# BeO (P4_2/mnm): adjusting the share of O replaced by S to reach a given median optical transition energy

We want to know the share of O replaced by S for which the median optical transition energy of BeO (P4_2/mnm) comes to 8.12 eV within 0.07 eV. Calculations with r2SCAN, carried out in VASP, will tell us. For this task, the runs have been set up at 0, 25, 87.5 and 100 % and at no other settings.

A first run at 25 % gives a value of 10.91 eV. The value lies above the target. Since one run does not show the direction, we try 87.5 % next, which gives 8.11 eV.

That is close enough to the target of 8.12 eV, and the search stops after two runs. For an exact value of 8.12 eV, interpolation between the runs gives a setting of about 87.3 %.